## Pressure as a control on the lattice parameter b of Zn3CdTe2Se2 (Pm)

We ask at which pressure the lattice parameter b of Zn3CdTe2Se2 (Pm) reaches 4.153 Å, within 0.002 Å, and answer this with calculations using LDA in VASP. Runs are available at 0, 0.5, 1 and 1.5 GPa and at no other settings.

We begin at 1.5 GPa and obtain 4.120 Å. The value so far is too low. Since pressure usually shortens the lattice parameters, the search moves to 1 GPa, which gives 4.131 Å. The two most recent runs define a straight line that meets the target at about 0.00 GPa. The run at 0 GPa, the nearest available setting, gives 4.154 Å. This meets the target of 4.153 Å within the tolerance, so no further runs are needed.